The question was which of 14 crystals of space group R3m that contain palladium has a volume per atom of 23.19 Å³, within 0.30 Å³. The volume per atom was calculated with PBE in VASP, for one candidate at a time. For each candidate, the mean atomic mass, which was known beforehand, is given in the following table.

| candidate | mean atomic mass (u) |
|---|---|
| Li4CdPdPb2 | 82.62 |
| Pd5SnBi | 122.83 |
| PdPtTe2 | 139.18 |
| GaAg3Pd3Sb | 104.29 |
| InPd2BiSb2 | 130.03 |
| Li2Pd | 40.10 |
| Pd5SnPb | 122.57 |
| Li4Ga2CdPd | 48.25 |
| Pd5SiPb | 109.63 |
| CaZrPd2Sn2 | 96.93 |
| Ni2PdPt | 104.72 |
| Pd5SiSn | 96.98 |
| Cu3Pd3Sn2 | 93.41 |
| In3Au2Pd | 140.80 |

The candidates were chosen with the help of earlier results for crystals of space group R3m that contain palladium, in which a higher mean atomic mass mostly goes together with a larger volume per atom. For GaAg3Pd3Sb, the first candidate, the volume per atom came out as 17.32 Å³. Too low, so the search moved to a higher mean atomic mass, choosing In3Au2Pd at 140.80 u. It gave 23.05 Å³. This crystal is therefore the one that was looked for, and the search was ended there.